**Finding a crystal with a chosen change in volume per atom among gallium-doped crystals that contain carbon**

Calculations with r2SCAN in VASP 6.6.1 are used to find, among 14 gallium-doped crystals that contain carbon, one whose change in volume per atom is 1.2 % within 0.1 %. Candidates are taken one at a time.

Previous calculations give the distance to the site's neighbours for each of the candidates. These values are set out in the table that follows.

```json
[
  {"candidate": "Si4GeC3", "crystal structure": "P-43m", "defect": "Ga-doped, cell of 64 atoms", "mean distance to neighbours (Å)": 2.146},
  {"candidate": "Mg2C", "crystal structure": "antifluorite", "defect": "Ga-doped, cell of 24 atoms", "mean distance to neighbours (Å)": 2.291},
  {"candidate": "Ge4SnC", "crystal structure": "P3m1", "defect": "Ga-doped, cell of 24 atoms", "mean distance to neighbours (Å)": 2.404},
  {"candidate": "Na2MgC2O6", "crystal structure": "R-3", "defect": "Ga-doped, cell of 44 atoms", "mean distance to neighbours (Å)": 1.752},
  {"candidate": "Si3GeSnC3", "crystal structure": "P3m1", "defect": "Ga-doped, cell of 32 atoms", "mean distance to neighbours (Å)": 2.285},
  {"candidate": "SiC", "crystal structure": "P6_3mc", "defect": "Ga-doped, cell of 32 atoms", "mean distance to neighbours (Å)": 1.995},
  {"candidate": "WSiC2", "crystal structure": "P6_3mc", "defect": "Ga-doped, cell of 32 atoms", "mean distance to neighbours (Å)": 2.059},
  {"candidate": "Nb2AlC", "crystal structure": "P6_3/mmc", "defect": "Ga-doped, cell of 32 atoms", "mean distance to neighbours (Å)": 2.981},
  {"candidate": "CdNi3C", "crystal structure": "Pm-3m", "defect": "Ga-doped, cell of 40 atoms", "mean distance to neighbours (Å)": 2.576},
  {"candidate": "Si3Ge4C", "crystal structure": "P3m1", "defect": "Ga-doped, cell of 32 atoms", "mean distance to neighbours (Å)": 2.329},
  {"candidate": "Si4GeSnC4", "crystal structure": "I-4", "defect": "Ga-doped, cell of 40 atoms", "mean distance to neighbours (Å)": 2.286},
  {"candidate": "SiSn2C", "crystal structure": "P-4m2", "defect": "Ga-doped, cell of 32 atoms", "mean distance to neighbours (Å)": 2.272},
  {"candidate": "MoSiC2", "crystal structure": "R3m", "defect": "Ga-doped, cell of 28 atoms", "mean distance to neighbours (Å)": 2.066},
  {"candidate": "Si6GeC", "crystal structure": "R3m", "defect": "Ga-doped, cell of 32 atoms", "mean distance to neighbours (Å)": 2.297}
]
```

Among gallium-doped crystals that contain carbon, a larger distance to the site's neighbours has mostly gone with a smaller change in volume per atom in earlier results, and the choice of candidates is guided by this. First, Ga-doped Ge4SnC is calculated, giving a change in volume per atom of -2.8 %. This is too low, so the next candidate has a smaller distance to the site's neighbours: Ga-doped Na2MgC2O6, with 1.752 Å. It gives 3.9 %. Joining the last two results by a straight line gives a distance to the site's neighbours of about 2.015 Å for the target. Ga-doped SiC, with 1.995 Å, is the closest of those remaining and gives 1.2 %. This is the crystal sought, as its value is close enough to 1.2 %.